**Matching a set ionisation energy within a group of films that contain sulfur**

Task: find which of 14 films that contain sulfur has an ionisation energy of 4.836 eV within 0.090 eV, calculating the ionisation energy with WC in SIESTA for one candidate at a time. The geometries come from an earlier relaxation with PBE. Earlier calculations give the band gap of each candidate:

| candidate | crystal structure | film | band gap (eV) |
|---|---|---|---|
| Mg3HgSeS3(11-20) | P3m1 | 8.3 Å | 2.23 |
| Pb3SeS2(100) | Imm2 | 8.6 Å | 1.17 |
| Na4SnS4(001) | P-42_1c | 3.5 Å | 2.20 |
| HfSnS4(110) | I4_1/a | 4.4 Å | 1.20 |
| HfReTe2S2(110) | Imm2 | 10.5 Å | 0.21 |
| CdZnS2(11-20) | R3m | 8.0 Å | 2.14 |
| InCuSeS(11-20) | P3m1 | 8.0 Å | 0.33 |
| Ge2SnTe2S(010) | Cm | 6.3 Å | 0.61 |
| Y2Si2SO6(110) | – | 11 Å, S at the surface | 4.18 |
| MgCd4TeS4(100) | I-4m2 | 4.3 Å | 1.82 |
| CaBe2CS(11-20) | P3m1 | 3.4 Å | 1.56 |
| PdSeS(100) | Pca2_1 | 5.8 Å | 0.72 |
| BaPbSeS(11-20) | R3m | 9.0 Å | 1.99 |
| Sn2Pb3SeS4(11-20) | R3m | 6.4 Å | 0.55 |

Guide: for films that contain sulfur, earlier results show a higher ionisation energy mostly where the band gap is larger.

First: HfReTe2S2(110), giving 4.590 eV.

Too low. Next is Sn2Pb3SeS4(11-20), whose band gap is larger (0.55 eV). Result: 4.359 eV.

Against the rule of thumb, Sn2Pb3SeS4(11-20) lands further from the target. Band gap alone does not decide, and the search goes on. Since the result is too low, a larger band gap is required. The candidate HfSnS4(110) (1.20 eV) gives 5.809 eV.

Linear estimate from the last two results: band gap about 0.76 eV. Closest remaining: PdSeS(100) at 0.72 eV, result 5.434 eV.

Above the target, so a smaller band gap is needed: Ge2SnTe2S(010), at 0.61 eV, gives 4.797 eV.

This is the crystal sought. The search took five runs.